Share of Ba replaced by Sr and the volume per atom of Ba2TaInO6 (P4/mmm)

This search looked for the share of Ba replaced by Sr that brought the volume per atom of Ba2TaInO6 (P4/mmm) to 14.40 Å³, within 0.04 Å³, using MACE-MPA-0 calculations in MACE. The calculations could be set up only at the following settings: 0, 25, 50, 75 and 100 %.

A first run was made at 0 %, giving 14.93 Å³. The value from the first run, made at the edge of the available settings, was too high. This left settings on one side only. 25 % came next and gave 14.75 Å³.

A linear estimate from the last two runs put the target at about 74 %, so the next run was at 75 %, the closest setting available. It gave 14.39 Å³. That value was close enough to 14.40 Å³, and the search stopped there, having taken three runs.